**Finding the biaxial strain in the (0001) plane that gives Ta2Nb3C5 (R-3m) the wanted in-plane stress**

This entry searches for the biaxial strain in the (0001) plane at which the in-plane stress of Ta2Nb3C5 (R-3m) is 5.763 GPa, allowing 0.600 GPa. PBE calculations in Quantum ESPRESSO supply the values. Runs are possible only at the following settings: -1, -0.5, +0.5 and +1 %.

The first run, at -1 %, gives -6.123 GPa.

The value so far is too low. Since more stretching needs more tensile stress, the next run moves to +0.5 %, which gives 2.933 GPa.

From the last two runs, a linear estimate gives +0.97 %. The closest setting available is +1 %, and it gives 5.749 GPa.

That is close enough to the target of 5.763 GPa, and the search stops after three runs.